Screening crystals of three elements for a target minimum direct gap

To find which of 10 crystals of three elements came to a minimum direct gap of 2.921 eV, within 0.200 eV, candidates were calculated singly in VASP 6.6.1 with mBJ. Structural relaxation had been done beforehand with r2SCAN. The candidates are listed below with their known mean atomic mass.

| candidate | mean atomic mass (u) |
|---|---|
| CdSnP2 (I-42d) | 73 |
| Pb2TeS (P4/nmm) | 144 |
| Ca2Cl2O (Cmmm) | 33 |
| YHO2 (Pmn2_1) | 30 |
| InAlN2 (P-6m2) | 42 |
| Nb2MoO8 (Cmm2) | 37 |
| Y2Mg3As4 (P-43m) | 61 |
| Zn2BeS3 (R3m) | 39 |
| Ga5BN6 (R3) | 37 |
| AlBiO3 (R3c) | 57 |

Among crystals of three elements, a higher mean atomic mass had mostly gone with a smaller minimum direct gap in earlier results. The choice was guided by this.

For the first candidate, Zn2BeS3, the result was 4.292 eV. The value lay above the target, so Y2Mg3As4, with a higher mean atomic mass (61 u), followed. It gave 2.178 eV. A straight line through the last two results put the target at a mean atomic mass of about 53 u. Of the remaining candidates, AlBiO3 (R3c) came nearest, at 57 u, and it gave 3.902 eV. After three runs, the search ended without a match. The results so far and the rule that guided the search placed the mean atomic mass of the wanted crystal between 57 u and 61 u, but none of the untried candidates fell in that range. The closest result was that of Y2Mg3As4, at 2.178 eV.